This page follows a search among 10 crystals of two elements for a volume per atom of 35.633 Å³, within 0.700 Å³. Each candidate gets its own RPBE+D3 calculation in VASP.

For each candidate we already know the mean atomic mass, as listed below.

| candidate | mean atomic mass (u) |
|---|---|
| GeS2 (P4_2/nmc) | 45.58 |
| SiO2 (rutile) | 20.03 |
| Li3Sb (P6_3/mmc) | 35.65 |
| SiC (P6_3mc) | 20.05 |
| In2O3 (R-3c) | 55.53 |
| LiI (NiAs type) | 66.92 |
| GaAs (zinc blende) | 72.32 |
| GeS2 (Pa-3) | 45.58 |
| InSb (zinc blende) | 118.29 |
| In2O3 (R-3) | 55.53 |

For crystals of two elements, earlier results link a higher mean atomic mass to a larger volume per atom in most cases, and we pick candidates accordingly.

For In2O3 (R-3c), the first candidate, we get 13.356 Å³.

Too low, so we pick InSb, with a higher mean atomic mass of 118.29 u, and get 36.051 Å³.

So this crystal is the one we look for, found after two runs.